We search for the biaxial strain in the (0001) plane that brings the band gap of Y2ScInN4 (R3m) to 0.46 eV. The tolerance is 0.02 eV. All runs use LDA in Quantum ESPRESSO 7.5. The geometries used here were relaxed with PBEsol first. We can run at -4.5, -3, -1.5 and 0 %. No other settings are possible.

The first run, at 0 %, gives 0.76 eV.

The first run at an extreme setting gave a value that was too high. This leaves settings on one side only. We therefore try -1.5 %. The result is 0.62 eV.

A straight line through the last two runs reaches the target at about -3.2 %. The nearest available setting is -3 %. It gives 0.47 eV.

This falls within the tolerance of the target value, 0.46 eV. The search ends after three runs.